Searching crystals that contain thallium for a chosen maximum zone-centre phonon frequency without LO shift

We search among 15 crystals that contain thallium for one with a maximum zone-centre phonon frequency without LO shift of 338.40 cm⁻¹ within 20.00 cm⁻¹, computing one candidate after the other with PBEsol in the unnamed plane-wave code. Earlier calculations give the mean nearest-neighbour distance of each candidate, as the following table lists.

| candidate | mean nearest-neighbour distance (Å) |
|---|---|
| Tl2OsBr6 (Fm-3m) | 2.7074 |
| Ba3Tl2O6 (I4/mmm) | 2.2858 |
| Cr2Tl (I4/mmm) | 2.5366 |
| LuTlTe2 (I4/mcm) | 3.0713 |
| Tl2CuAgTe4 (I-4) | 2.6554 |
| ScTlTe2 (I4/mcm) | 2.9884 |
| TlBAsP (R3m) | 2.1487 |
| RbTlPb2I6 (P4/mmm) | 3.3426 |
| TlCu2BSe4 (I-4) | 2.2379 |
| Tl4Bi3Sb (I4/mmm) | 3.3408 |
| Tl2BC2 (I4/mmm) | 1.8695 |
| KTlAs2F12 (P-1) | 1.9031 |
| TlCu7O4 (C2/m) | 1.8870 |
| In2TlP3 (P3m1) | 2.5543 |
| InTlTe2 (I4/mcm) | 3.0080 |

We let earlier results guide the choice: for crystals that contain thallium, the maximum zone-centre phonon frequency without LO shift is mostly lower where the mean nearest-neighbour distance is larger. TlBAsP comes first. Its maximum zone-centre phonon frequency without LO shift is 706.11 cm⁻¹. The result exceeds the target. Next comes Tl2CuAgTe4, whose mean nearest-neighbour distance is larger at 2.6554 Å, and it yields 174.69 cm⁻¹. Fitting a straight line to the last two results places the target at a mean nearest-neighbour distance of about 2.4993 Å. Cr2Tl, at 2.5366 Å, is the closest of those left, and its result is 333.82 cm⁻¹. That matches the target 338.40 cm⁻¹ within the tolerance, and the search stops at this crystal after three runs.